# Looking among crystals that contain arsenic for one with a given minimum direct gap

To find a crystal among 14 crystals that contain arsenic with a minimum direct gap of 1.32 eV (within 0.06 eV), I calculated candidates one at a time using WC in Elk. Structures came from an earlier relaxation with PBE.

Below is the mean atomic mass of each candidate, which is known in advance.

```
candidate           mean atomic mass (u)
Al2AsP (P3m1)                       40.0
TaAsO4 (Cmmm)                       53.3
K2Ca2BiAs (P4mm)                    73.7
Al3SbAsP (P3m1)                     51.4
Al2SbAs (R3m)                       62.7
NaMgAs (P4/nmm)                     40.7
Al2GaAs2P (P3m1)                    50.8
K2Ca2AsP (P4mm)                     44.0
Ga3As2P (I-4m2)                     65.0
Al3As2P (I-4m2)                     43.6
AlAs (wurtzite)                     51.0
Ga4As3P (P-43m)                     66.8
GaAlAs2 (P3m1)                      61.6
AlAs (zinc blende)                  51.0
```

Going by earlier results for crystals that contain arsenic, those with a higher mean atomic mass mostly have a smaller minimum direct gap. This guides which one to try.

For Al3SbAsP, the first candidate, the calculation gives 0.52 eV. That is too low, so a crystal with a lower mean atomic mass comes next: Al2AsP (P3m1), whose mean atomic mass is 40.0 u. It gives 1.79 eV. Based on a straight line through the previous two results, a mean atomic mass of about 44.2 u should do it. That makes K2Ca2AsP (44.0 u) the best choice left, and it gives 1.52 eV. To bring the value down, Al2GaAs2P is next, as its mean atomic mass is higher (50.8 u). The result is 1.14 eV. So the search ends without a match. Going by the results so far and the rule that guided the search, the crystal we want should have a mean atomic mass between 44.0 u and 50.8 u, but none of the untried candidates lies in that window. The closest I got was Al2GaAs2P, at 1.14 eV.